On the choice of pressure that gives Al2GaAs3 (Imm2) a desired density

We ask what pressure brings the density of Al2GaAs3 (Imm2) to 4.59 g/cm³, allowing a deviation of 0.02 g/cm³. The answer is sought through calculations with PET-OMAD-S+D3(BJ) in UPET. Only the settings 0, 1.5, 3, 4.5 and 6 GPa are open to calculation, which means that the value in question has to be located within this fixed set.

A first calculation at 1.5 GPa yields 4.44 g/cm³.
It is known that pressure raises the density. With the current value too low, this fixes the side on which the search must continue, and the run with 3 GPa returned 4.52 g/cm³.
On a linear estimate based on the last two runs the target lies at roughly 4.3 GPa. Of the settings available, 4.5 GPa comes closest, and there the result is 4.59 g/cm³.
With this value inside the tolerance, the search comes to an end.